The goal is to find the biaxial strain in the (0001) plane at which the minimum direct gap of W2Mo2TeSe7 (P3m1) comes to 1.29 eV, give or take 0.02 eV. The tool for this is PBE+D3(BJ), run in VASP. The calculations could be run only at -4.5, -3, -1.5 and 0 %.

We start at 0 %. The result is 1.33 eV. The first run sat at one end of the range of settings, and its result came out too high. That leaves settings on one side only. The next run, at −3 %, gives 1.08 eV. Between −3 % and 0 %, the value crosses the target. The next step is −1.5 %, within that interval. It returns 1.22 eV. Here the search comes up empty. The target of 1.29 eV falls between the results of the neighbouring settings −1.5 % and 0 %. Neither one is close enough. 0 % comes nearest, with 1.33 eV. Interpolating in a straight line suggests the target would be reached at about −0.5 %.